Our question is simple to state: what biaxial strain in the (001) plane brings the mean nearest-neighbour distance of WMoO6 (Cmcm) to 1.8465 Å, to within 0.0007 Å? Calculations with SevenNet-l3i5 in SevenNet 0.13.0 will tell us. Runs are available at -4.5, -3, -1.5 and 0 % and at no other settings.

Starting at 0 %, the calculation returns 1.8488 Å.

The result is too high, and stretching a crystal usually moves its atoms apart. Following that, we choose -3 % for the next run and obtain 1.8403 Å.

A linear estimate from the last two runs points to about -0.8 %. The nearest setting available is -1.5 %, and there the result is 1.8451 Å.

None of the available settings gives a result within the tolerance. The target of 1.8465 Å falls between the results for -1.5 % and 0 %, which are neighbours. The closest is -1.5 %, with 1.8451 Å. Linear interpolation between the two results suggests the target would be met at about -0.9 %.